A screen of crystals of space group Fm-3m that contain chlorine for a target formation energy

The question here is which of 10 crystals of space group Fm-3m that contain chlorine has a formation energy of -1.718 eV/atom to within 0.020 eV/atom. We calculate the formation energy candidate by candidate with SevenNet-0, using SevenNet.

We start from the volume per atom values of the candidates, which earlier calculations have already provided.

```
candidate   volume per atom (Å³)
Na2YAuCl6                 30.423
Cs2AgBiCl6                32.903
Cs2AgAsCl6                29.845
Cs2CuAsCl6                27.175
ZrTaCl6                   30.265
Rb2YAuCl6                 31.329
Cs2AgSbCl6                32.045
K2GaCuCl6                 24.220
HfNbCl6                   30.224
Cs2LiLaCl6                31.924
```

In earlier results for crystals of space group Fm-3m that contain chlorine, candidates with a larger volume per atom mostly had a lower formation energy, so we let the volume per atom steer the search.

We begin with Cs2LiLaCl6, whose formation energy comes out at -2.231 eV/atom.

The result falls short of the target, which points to a smaller volume per atom. We therefore take Cs2CuAsCl6 (27.175 Å³) and obtain -1.244 eV/atom.

A straight line through the last two results puts the target at a volume per atom of about 29.456 Å³. Of the candidates left, Cs2AgAsCl6 comes nearest, with 29.845 Å³, and it gives -1.285 eV/atom.

The result exceeds the target, which points to a larger volume per atom. We therefore take Rb2YAuCl6 (31.329 Å³) and obtain -1.764 eV/atom.

A linear estimate from the two latest results points to a volume per atom around 31.186 Å³, and Na2YAuCl6 (30.423 Å³) is the nearest candidate still left. It gives -1.519 eV/atom.

Our results, together with the rule that guided the search, narrow the volume per atom of the wanted crystal to a window from 30.423 Å³ to 31.329 Å³. No untried candidate lies in that window, so the search ends here after five runs. The closest result was -1.764 eV/atom for Rb2YAuCl6.